The task is to find the biaxial strain in the (001) plane at which RuSb2 (Pnnm) has a density of 9.32 g/cm³, to within 0.03 g/cm³. Calculations with PET-OMat-S+D3(BJ), run in UPET 0.3.1, are used for this. Calculations are available only at the following settings: -2, -1, 0, +1 and +2 %.

The search starts at 0 %. The result there is 9.06 g/cm³.

The value so far is too low. Since stretching a crystal usually lowers its density, the next setting is −2 %, which gives 9.33 g/cm³. This meets the target of 9.32 g/cm³ within the tolerance. The search is complete.